## Which pressure brings Ga3AlAs4 (P-43m) to the set minimum optical phonon frequency

The question is at which pressure the minimum optical phonon frequency of Ga3AlAs4 (P-43m) comes to 74.8 cm⁻¹, within 0.6 cm⁻¹. It is settled by r2SCAN calculations run in the unnamed plane-wave code. Runs are possible only at 0, 2, 4 and 6 GPa.

The first run, at 0 GPa, gives 81.4 cm⁻¹. Result too high at the extreme setting used first. Only one side is left to try, starting with 4 GPa: 75.9 cm⁻¹. The step helped but fell short. Continuing to 6 GPa gives 72.8 cm⁻¹. Search ends without a match. 74.8 cm⁻¹ lies between the results of the neighbours 4 GPa and 6 GPa, yet both miss the tolerance. 4 GPa comes closest at 75.9 cm⁻¹, and linear interpolation puts the target near 4.7 GPa.

Full run list, in order:

| pressure (GPa) | min. optical phonon at Γ (cm⁻¹) |
|---|---|
| 0 | 81.4 |
| 4 | 75.9 |
| 6 | 72.8 |